# Which of the crystals of space group Pm-3 has the desired elastic constant C44?

One at a time, 12 crystals of space group Pm-3 are examined with PET-OMat-S in UPET 0.3.1 to find a crystal whose elastic constant C44 comes to 34 GPa, within 3 GPa.

Earlier calculations provide the volume per atom of each candidate, as listed below.

\begin{tabular}{lr}
\hline
candidate & volume per atom (Å³) \\
\hline
ZnNiW6 & 15.3 \\
Zr6AlSn & 21.8 \\
Mn6FePd & 11.6 \\
NiRuMo6 & 15.0 \\
CoPtW6 & 15.5 \\
Ta6AlNi & 17.0 \\
Ta6GeSn & 18.2 \\
Nb6AlIn & 18.3 \\
PtIrMo6 & 15.6 \\
Mn6FeCu & 11.2 \\
AgPtW6 & 16.2 \\
AlGaMo6 & 15.3 \\
\hline
\end{tabular}

For crystals of space group Pm-3, earlier work suggests a general tendency: where the volume per atom is larger, the elastic constant C44 is mostly lower. The search makes use of this. Beginning with NiRuMo6, the elastic constant C44 is found to be 82 GPa. The last result lies above the target, which points to a crystal with a larger volume per atom. Zr6AlSn, at 21.8 Å³, produces 33 GPa. The result identifies this crystal as the one sought, which concludes the search.